Which of 13 crystals that contain tantalum has a mean nearest-neighbour distance of 2.627 Å, within 0.030 Å? The mean nearest-neighbour distance is calculated for one candidate at a time with PBEsol in VASP.

The candidates, with their known mean atomic mass:

\begin{tabular}{lr}
\hline
candidate & mean atomic mass (u) \\
\hline
TaInNi2 (Heusler) & 103.3 \\
Ta2Nb2VMoN6 (P-6) & 64.9 \\
TiTaSi (P-62m) & 85.6 \\
TiTaO4 (Pmma) & 48.8 \\
TaPO5 (C2/c) & 41.7 \\
HfTaSi2 (P4/mmm) & 103.9 \\
TaTlF8 (Amm2) & 53.7 \\
NaLiTa2S6 (Amm2) & 58.4 \\
Ba2TaInO6 (Fm-3m) & 66.6 \\
LaTa2AgO7 (P4/mmm) & 65.5 \\
TiTaWN3 (Pm) & 75.8 \\
Zr2TaMoB8 (Pmmm) & 45.5 \\
Ti2TaRuO8 (Immm) & 42.1 \\
\hline
\end{tabular}

Among crystals that contain tantalum, a higher mean atomic mass has mostly gone with a larger mean nearest-neighbour distance in earlier results. The choice of candidates follows this rule.

1. Starting with TiTaSi, the result is 2.555 Å.
2. Too low, so the search turns to a higher mean atomic mass, choosing TaInNi2 (103.3 u), which gives 2.641 Å.

This crystal is therefore the one sought, and the search ends.